We want to find, among 14 crystals of three elements, one with a band gap of 1.590 eV give or take 0.100 eV. Each candidate is calculated in turn using the unnamed plane-wave code with PBEsol0. Structure relaxation was done in an earlier step, using PBEsol. The following table gives the mean atomic mass of each candidate, known before the search starts.

| candidate | mean atomic mass (u) |
|---|---|
| In3Ag5O4 (Cm) | 79.0 |
| Y4InN5 (R-3m) | 54.0 |
| Rb4PdPt (R-3m) | 107.2 |
| Cs4PdPt (R-3m) | 138.9 |
| ScGaN2 (P3m1) | 35.7 |
| Na6S5O (P31m) | 26.2 |
| ScAlN2 (P4/mmm) | 25.0 |
| K4PdPt (R-3m) | 76.3 |
| Pb3Te2S (Cmcm) | 151.5 |
| ZnCdO2 (P3m1) | 52.4 |
| MgZn4O5 (R3m) | 36.6 |
| Ga2AsP (P3m1) | 61.3 |
| AlGa5N6 (R3) | 38.3 |
| Ga5InN6 (R3) | 45.6 |

The search draws on a trend seen in earlier results for crystals of three elements: a higher mean atomic mass mostly comes with a smaller band gap. To begin, we calculate Ga2AsP and obtain 2.509 eV. That is too high, so we move to a crystal with a higher mean atomic mass: Rb4PdPt, at 107.2 u. It gives 1.771 eV. We need to come down, so we try Cs4PdPt, whose mean atomic mass of 138.9 u is higher. The calculation gives 1.631 eV. Since the value is within the tolerance, this is the crystal the search was meant to find.